The aim is to find the biaxial strain in the (001) plane at which WMo3 (P4/mmm) has a Fermi velocity of 4.83 ×10⁵ m/s, to within 0.02 ×10⁵ m/s. Each trial setting is calculated with PBEsol using GPAW. Runs are available at -0.75, 0, +0.75 and +1.5 % and at no other settings.

At 0 %, the starting point, the calculation yields 4.95 ×10⁵ m/s.

Since the result is above the target and one run gives no direction, we add a run at +1.5 %, which yields 4.77 ×10⁵ m/s.

At +0.75 %, the available setting closest to the linear estimate of +1.00 % from the last two runs, the result is 4.84 ×10⁵ m/s.

The result is close enough to the target of 4.83 ×10⁵ m/s, and no further runs are needed.